### Which pressure gives AlGa3O6 (Cm) the right band gap

The question here is at which pressure the band gap of AlGa3O6 (Cm) reaches 4.175 eV, within 0.020 eV. We'll answer it with HSE06@PBE calculations in GPAW. Before any of this, the crystal structures were relaxed using PBE. We can only run it at 0, 2.5, 5, 7.5 and 10 GPa, so those are the settings to pick from.

Our first run is at 2.5 GPa, and it comes out at 4.282 eV. We're over the target. To see which way things go, we try 7.5 GPa, and that gives 4.520 eV.

A straight line through the last two runs hits the target at about 0.3 GPa. The nearest setting we can use is 0 GPa, which gives 4.161 eV. So we're within the tolerance, and that ends the search.

Here are all the runs from above, in the order we did them.

| pressure (GPa) | band gap (eV) |
|---|---|
| 2.5 | 4.282 |
| 7.5 | 4.520 |
| 0 | 4.161 |